Which of 11 crystals that contain gallium has an elastic constant C11 of 139.7 GPa, within 10.0 GPa? We calculate the elastic constant C11 one candidate at a time with PBEsol in Quantum ESPRESSO. Earlier calculations provide the following formation energies for the candidates.

| candidate | structure | formation energy (eV/atom) |
|---|---|---|
| AlGa2SbP2 | P3m1 | -0.285 |
| Ga2IrRu | Heusler | -0.425 |
| Mg3GaC | Pm-3m | 0.138 |
| Al2GaN3 | I-4m2 | -1.183 |
| GaBPN | P3m1 | -0.489 |
| GaBAs2 | P-4m2 | 0.016 |
| ScAl2GaN4 | I-4 | -1.266 |
| TaGaCu2 | Heusler | 0.077 |
| GaAlN2 | P4/mmm | -0.748 |
| Zn2GaPN4 | I-4 | -0.563 |
| Ga2BP3 | P3m1 | -0.196 |

For crystals that contain gallium, earlier results suggest that the elastic constant C11 is mostly lower where the formation energy is higher, and the search follows this trend.

The first candidate is Zn2GaPN4, with an elastic constant C11 of 288.3 GPa.

To bring the value down, the search moves to a higher formation energy and takes GaBAs2 (0.016 eV/atom), which gives 193.1 GPa.

The result is above the target. Next is Mg3GaC, with a higher formation energy of 0.138 eV/atom, giving 136.4 GPa.

This crystal is the one we were looking for, and the search ends here after three runs.